My aim was to find the share of Se replaced by S for which the effective hole mass of B2SeC (single layer) comes to 0.34 mₑ with an accuracy of 0.01 mₑ. I did this with r2SCAN+rVV10 in VASP. All structures were taken from an earlier relaxation with PBEsol. My calculations are limited to the settings 0, 33.3, 66.7 and 100 %.

I started at 0 % and got 0.23 mₑ.

I began with the extreme setting, but the value it gave was too low. All remaining settings lay on one side of it. With 33.3 % I obtained 0.31 mₑ.

To go further in the same direction, I ran 66.7 % next and obtained 0.36 mₑ.

My search ended without a suitable setting. The target of 0.34 mₑ falls between the results of 33.3 % and 66.7 %, and since these are neighbours, there is nothing in between to try. The closest result is 0.36 mₑ, for 66.7 %. Interpolating linearly, I would expect the target at about 53 %.